### Finding the share of P replaced by As that gives In2SbP (P3m1) its wanted transverse speed of sound

At which share of P replaced by As does the transverse speed of sound of In2SbP (P3m1) reach 1.99 km/s, within 0.01 km/s? Calculations with PET-OMAD-S in UPET answer this. The available runs use 0, 33.3, 66.7 and 100 %, and nothing lies in between.

Starting at 33.3 %, we find 1.97 km/s. The value is too low, but one run cannot tell us the direction. So we try 66.7 % and obtain 1.91 km/s.

We reverse direction, because the last step increased the distance to the target. At 0 % we get 1.99 km/s. This meets the target of 1.99 km/s within the tolerance, after three runs in total.